The question is at which strain along [010] under uniaxial stress the density of FeTe2 (Pnnm) reaches 8.20 g/cm³, within 0.01 g/cm³. I answered it with PET-OMat-S calculations in UPET 0.3.1. For this I'm restricted to runs at -3, -2, -1 and 0 %.

My first run was at 0 %, which gives 8.10 g/cm³. The result so far is too low, and stretching a crystal usually lowers its density. That points to -1 %, and the run there gave 8.15 g/cm³.

Fitting a straight line to the last two points puts the target near -2.0 %, so I ran the closest available setting, -2 %, and got 8.20 g/cm³. That meets the target within the tolerance, after three runs.

I've put every run from above into the table below, in chronological order.

```
strain (%)  density (g/cm³)
0                      8.10
-1                     8.15
-2                     8.20
```